Tuning the Young's modulus of HgS (zinc blende) by share of Hg replaced by Cd

This brief looks for the share of Hg replaced by Cd at which HgS (zinc blende) has a Young's modulus of 74.99 GPa, to within 2.00 GPa. The calculations use Stillinger-Weber and are run with LAMMPS. For reference, the available settings are 0, 25, 50, 75 and 100 %, and no others.

We begin at 75 %, which gives 92.44 GPa.

Since the result is too high and the direction is not yet known, the next run is at 25 %. It yields 73.99 GPa. With this, the target of 74.99 GPa is reached within the tolerance, and no further runs are needed.